Here the question is which crystal among 12 crystals that contain tin reaches a degree of spin polarisation near the Fermi level of 101 %, within 4 %. We calculate the degree of spin polarisation near the Fermi level candidate by candidate with PBEsol in SIESTA. All calculations start from structures that were relaxed with PBE in a previous step. Below you find the mean atomic mass of each candidate, taken as known before the search starts.

```
candidate            mean atomic mass (u)
FeSnBi2O6 (Cm)                      68.85
Co3Pd3Sn2 (R-3m)                    91.68
Mn2CdFe4Sn (R-3m)                   70.55
NiSnBi2O6 (Cm)                      69.14
Sr2RuSnO6 (C2/m)                    49.10
Mn2FeSnC (P4/mmm)                   59.29
CoAgSnSb (Pmn2_1)                  101.82
RuSnPb2O6 (P4/mmm)                  73.02
Mn3Fe3Sn2N2 (P-4m2)                 59.78
Sr2RuSnO6 (I4/m)                    49.10
In2CuSnO6 (P-6m2)                   50.79
La2CoSnO6 (Fm-3m)                   55.15
```

The choice of candidates is guided by earlier results for crystals that contain tin, in which a higher mean atomic mass mostly comes with a lower degree of spin polarisation near the Fermi level. We begin the search with NiSnBi2O6, obtaining a degree of spin polarisation near the Fermi level of 10 %. The result lies below the target. Following the rule of thumb, we pick a crystal whose mean atomic mass is lower, namely Sr2RuSnO6 (C2/m) (49.10 u), and obtain 99 %. The search among the crystals is complete, since this one meets the target of 101 %.